Picking a candidate from crystals that contain selenium by lattice thermal conductivity at 300 K

Which of these 10 crystals that contain selenium has a lattice thermal conductivity at 300 K of 2.88 W/(m K), to within 0.60 W/(m K)? We find out by calculating candidates one after another with PET-MAD-S 1.6 in UPET 0.3.1.

For each candidate, the transverse speed of sound from earlier calculations is listed below.

```
candidate           transverse speed of sound (km/s)
Zn3Cd3Se2S4 (P3m1)                              2.10
Mg3Zn3Se2S4 (P3m1)                              2.64
MgSe (rock salt)                                3.35
FeSe2 (Pnnm)                                    3.56
LiGaSe2 (I-42d)                                 2.10
MgZn3Se4 (I-42m)                                2.36
Mg2Zn3SeS4 (I-4m2)                              2.76
CdHgSeS (Pmm2)                                  1.47
Cd4Te2SeS (P3m1)                                1.64
ZnSe (wurtzite)                                 2.32
```

Within crystals that contain selenium, the lattice thermal conductivity at 300 K is mostly higher when the transverse speed of sound is higher, based on earlier results. We lean on that here.

Starting with FeSe2, we get a lattice thermal conductivity at 300 K of 27.35 W/(m K). The result is above target, so a lower transverse speed of sound is called for. CdHgSeS has 1.47 km/s and comes out at 0.77 W/(m K). The straight line through the two most recent results hits the target at about 1.64 km/s in transverse speed of sound. Nearest remaining is Cd4Te2SeS, at 1.64 km/s, giving 3.09 W/(m K). This crystal fits the requirement, which wraps up the search after three runs.